# Strain along [110] under uniaxial stress as a means of setting the uniaxial stress of In2SbAs (P-4m2)

We seek the strain along [110] under uniaxial stress at which the uniaxial stress of In2SbAs (P-4m2) equals 0.136 GPa to within 0.030 GPa. The calculations use SevenNet-l3i5+D3(BJ) as implemented in SevenNet. Runs are limited to -1, -0.5, +0.5 and +1 %, and no intermediate settings are available.

A first calculation is made at +1 % and gives 0.316 GPa. So far the value is too high. It is known that more stretching needs more tensile stress. The search therefore moves to -0.5 %, which gives -0.158 GPa. From the last two runs, a linear estimate puts the target at roughly +0.43 %. The run at +0.5 %, the nearest available setting, gives 0.154 GPa. The target value is thus reached within the tolerance, and the search ends at this point.